The task is to find which of 11 crystals that contain strontium has a volume per atom of 34.384 Å³, within 0.800 Å³. The volume per atom is calculated for one candidate at a time, with PBEsol in VASP. Each candidate's mean atomic mass is known already. These values are listed below.

```
candidate   structure  mean atomic mass (u)
Sr2NCl           R-3m                  56.2
SrLiHfBiO6      F-43m                  57.8
SrNiPt           Imma                 113.8
Sr3ZrTi2O9      P-3m1                  39.6
SrCaN            P2/c                  47.2
BaSrBiSb5      P4/mmm                 130.3
SrZn2As2       P4/nmm                  73.6
Sr3SbCl3        Pm-3m                  70.1
BaSrH4         P4/mmm                  38.2
Sr4Te3Se        Pm-3m                 101.5
BaSrZrTiO6       Pmm2                  46.0
```

Since earlier results for crystals that contain strontium show that a higher mean atomic mass mostly comes with a larger volume per atom, we choose the next candidate with this in mind.

For the first candidate, BaSrH4, the calculation gives 18.360 Å³.

That is too low, so the next candidate should have a higher mean atomic mass: Sr4Te3Se, with 101.5 u, which gives 34.717 Å³.

The search is thus finished after two runs, since this crystal is the one we set out to find.